We searched 12 crystals that contain niobium for one with a Young's modulus of 452.96 GPa, within 10.00 GPa, calculating the Young's modulus of each candidate in turn with PET-OMat-S in UPET 0.3.1. Earlier calculations had given the formation energy for every candidate. The values were as follows.

\begin{tabular}{lr}
\hline
candidate & formation energy (eV/atom) \\
\hline
Nb6AlIr (Pm-3) & -0.3237 \\
Nb3Ir (Pm-3n) & -0.4410 \\
TaNb4C5 (P-6m2) & -0.1564 \\
TaNbCN (Pmma) & -0.8157 \\
Nb2Cr2CN (P4mm) & -0.4944 \\
Ta2NbAl9 (C2/m) & -0.3539 \\
HfNb2CN2 (Imm2) & -1.1080 \\
TiNb5CrWC4 (Pm) & -0.4102 \\
NbN (I4\_1md) & -1.0900 \\
TaNbSbAs (Pc) & -0.2433 \\
NbVAsP (Imm2) & -0.6762 \\
TaNbN2 (Pmma) & -1.0890 \\
\hline
\end{tabular}

The choice of the next candidate followed earlier results for crystals that contain niobium, in which a higher formation energy was mostly accompanied by a lower Young's modulus. The search began with TaNbCN. Its Young's modulus was calculated as 383.56 GPa. Because the last result was too low, TaNbN2, with a lower formation energy of -1.0890 eV/atom, was calculated next and gave 453.23 GPa. With 453.23 GPa, TaNbN2 met the target, and the search ended after two runs.